The aim was to find, among 14 crystals of 5 elements, one whose band gap is 3.95 eV to within 0.20 eV, calculating candidates one after another with r2SCAN in VASP. For each candidate the formation energy is already known from earlier calculations:

| candidate | formation energy (eV/atom) |
|---|---|
| RbZn2BO3F2 (R32) | −2.376 |
| KPTeH2O3 (Cm) | −1.501 |
| Al3GaIn2SbAs5 (Cm) | −0.445 |
| Cs3RbLi2In2I12 (R3m) | −1.394 |
| La2B4BrClO8 (P1) | −2.960 |
| Mg3ZnCd4Te5Se3 (Pm) | −0.828 |
| Si3Ge2Sn3PbC3 (Cm) | 0.514 |
| BaSrZrTiO6 (Pm) | −3.537 |
| GaCuHg2Se3S (Cc) | −0.405 |
| MgAl2In2CdS8 (Imm2) | −1.079 |
| Cs2BaSnBr2Cl4 (I4/mmm) | −2.022 |
| Sc6AlGa2InN10 (Amm2) | −1.416 |
| Hf2TiTaNbC5 (Imm2) | −0.995 |
| Al2Ga3InAs3N3 (P31m) | −0.437 |

For crystals of 5 elements, earlier results show a smaller band gap mostly where the formation energy is higher, so this trend guides the search.

1. A first calculation for Cs2BaSnBr2Cl4 yields a band gap of 3.61 eV.
2. As this falls short of the target, we moved to La2B4BrClO8, a crystal with a lower formation energy (−2.960 eV/atom), which gives 4.55 eV.
3. Joining the last two results by a straight line suggests a formation energy of roughly −2.361 eV/atom. The closest remaining candidate is RbZn2BO3F2, at −2.376 eV/atom, which yields 4.01 eV.

With this the target of 3.95 eV is met within the tolerance, and this crystal is the answer.